We want to know at which pressure the lattice parameter c of WMoS4 (Pmma) comes to 5.4671 Å, allowing 0.0030 Å either way. r2SCAN+rVV10 calculations in the unnamed code will tell us. You can only run the calculation at the following settings: 0, 1, 2, 3 and 4 GPa.

The calculation at 0 GPa comes out at 5.4957 Å. So far the value is too high. Since pressure usually shortens the lattice parameters, the next run uses 2 GPa, which gives 5.4680 Å. This is within the tolerance, so the search ends here.